The question is which of 12 crystals of space group Pm-3m has a mean nearest-neighbour distance of 3.23 Å, within 0.03 Å. I calculate the mean nearest-neighbour distance with r2SCAN in VASP 6.6.1, one candidate at a time. For each candidate, the mean atomic mass is already known. The table gives it.

| candidate | mean atomic mass (u) |
|---|---|
| LiAg2Sn | 85.35 |
| CuAg3Br4 | 88.35 |
| Cd3SnO | 94.39 |
| Mg3PN | 23.58 |
| ScMn3S4 | 42.25 |
| SiPb3O | 133.14 |
| CdPb3Se4 | 131.24 |
| HgPb3Te4 | 166.57 |
| Rb3BrO | 70.46 |
| Ba3PbO | 127.04 |
| KB6 | 14.85 |
| MnAlCo2 | 49.95 |

I let earlier results for crystals of space group Pm-3m guide the choice. In those, the mean nearest-neighbour distance is mostly larger where the mean atomic mass is higher. My first calculation is for CdPb3Se4 and gives 3.03 Å. Since the result lies below the target, I pick HgPb3Te4, whose mean atomic mass is higher at 166.57 u. It gives 3.22 Å. This lies within the tolerance, so the search ends with this crystal after two runs.